### GaBO3 (R-3c): setting the band gap by means of the biaxial strain in the (0001) plane

Which biaxial strain in the (0001) plane brings the band gap of GaBO3 (R-3c) to 5.29 eV, within 0.04 eV, was established by successive r2SCAN calculations with VASP 6.6.1. Only the settings -2.4, -1.2, 0, +1.2 and +2.4 % can be examined, as the runs are restricted to these values.

Starting at 0 %, the calculation gives 4.98 eV. Since the value falls short of the target and one run gives no indication of direction, the next calculation is placed at +2.4 %, yielding 4.49 eV. Drawing a straight line through the last two points suggests a setting of about −1.5 %. The calculation at −1.2 %, the nearest possible value, gives 5.17 eV. Since the change was in the right direction but too small, a run at −2.4 % follows, which gives 5.31 eV. That result falls within the tolerance, which brought the search to an end.